Calculations with PBEsol in VASP are used to find the biaxial strain in the (001) plane at which the volume per atom of TaMo3CN (Cm) matches 12.60 Å³, with a tolerance of 0.01 Å³. Runs were possible at 0, +0.75, +1.5 and +2.25 % only, and the discussion below is confined to these settings.

The search begins at 0 %, where the result is 12.36 Å³. At +1.5 %, the calculation gives 12.53 Å³. This setting was selected because the preceding value was too low and because stretching a crystal usually gives it more volume. A straight line through the last two results reaches the target at about +2.12 %. The nearest available setting is +2.25 %, which gives 12.60 Å³. As this value is within the tolerance of the target, the search is concluded, having required three runs in total.

For reference, the following table lists every run in the sequence in which it was performed.

| strain (%) | volume per atom (Å³) |
|---|---|
| 0 | 12.36 |
| 1.5 | 12.53 |
| 2.25 | 12.60 |